# Finding the biaxial strain in the (10-10) plane that gives LaAlO3 (R-3c) a chosen mean nearest-neighbour distance

The goal is to find the biaxial strain in the (10-10) plane that gives LaAlO3 (R-3c) a mean nearest-neighbour distance of 2.030 Å, within 0.002 Å. Calculations with r2SCAN in VASP 6.6.1 are used for this. Results can be computed for -1, 0, +1 and +2 %, but not for any other setting.

At +1 %, the first run gives 2.027 Å. So far the result is too low. Since stretching a crystal usually moves its atoms apart, the next setting should be +2 %. The run with +2 % gives 2.035 Å. Between +1 % and +2 % there is no further setting. The target of 2.030 Å lies between their two results. Still, both are outside the tolerance. Of the two, +1 % comes closest with 2.027 Å. A linear estimate gives about +1.4 % for the target.